Task: find which of 12 crystals of space group P3m1 has a maximum zone-centre phonon frequency without LO shift of 677.61 cm⁻¹, within 20.00 cm⁻¹. Maximum zone-centre phonon frequency without LO shift is calculated one candidate at a time with PBEsol in the unnamed plane-wave code. Earlier calculations provide the following bulk moduli for the candidates.

```
candidate,bulk modulus (GPa)
AlAgS2,88
Ti3VAl2N2,171
Al2GaBiAs2,58
MgHgS2,58
MgCd3Te2Se2,44
Al6CoNiCu2,132
B3SbAsP,132
GaInSb2,46
NbVCO,268
InCuSe2,60
CuAgCl2,46
Ga2BSbAs2,78
```

The choice is guided by earlier results for crystals of space group P3m1: where the bulk modulus is higher, the maximum zone-centre phonon frequency without LO shift is mostly higher as well.

CuAgCl2 is calculated first and gives 267.43 cm⁻¹. The result is below target. Next is Ti3VAl2N2, with a higher bulk modulus of 171 GPa, giving 627.85 cm⁻¹. To raise the value, NbVCO (bulk modulus 268 GPa, so higher) is tried: 705.01 cm⁻¹. The search rule, applied to the data collected, narrows the required bulk modulus to between 171 GPa and 268 GPa. None of the candidates still untested lies inside these limits. NbVCO came closest, with 705.01 cm⁻¹. The search is therefore stopped without a crystal that meets the target of 677.61 cm⁻¹.